**On the biaxial strain in the (0001) plane required for a prescribed minimum direct gap of Mo2Se3S (P3m1)**

This study seeks the biaxial strain in the (0001) plane that brings the minimum direct gap of Mo2Se3S (P3m1) to 1.187 eV, within 0.020 eV, by means of PBE calculations with FLEUR MaX-R8.1. Prior to these calculations, all structures had been relaxed using PBE+D3(BJ). Calculations could be carried out only at -1.5, -0.75, 0, +0.75 and +1.5 %.

A first calculation is made at +0.75 %, giving 1.113 eV. The result falls short of the target. As the direction of the dependence is not yet known, a further run at -0.75 % is performed, yielding 1.276 eV. From a linear estimate through the last two points, the target is expected near +0.07 %. We therefore run at 0 %, the closest available setting, and obtain 1.196 eV. The target is thus met at 0 %, where the value is 1.196 eV. In total, three runs were needed.